I looked for the biaxial strain in the (0001) plane that brings the strain normal to the plane of SiSn3C2 (P3m1) to -0.522 %, within 0.030 %, using rVV10 in the unnamed code and trying one setting after another. Bear in mind that the calculations can be set up at -2.4, -1.2, +1.2 and +2.4 % and at no other settings.

To begin with I tried +1.2 %, which gave -0.212 %.

The value so far was too high, and since a crystal that is stretched in a plane usually gets thinner across it, the next setting had to lie on the side that corrects this. I chose +2.4 %, which gave -0.507 %.

Since this lies within the tolerance, the search was complete after two runs.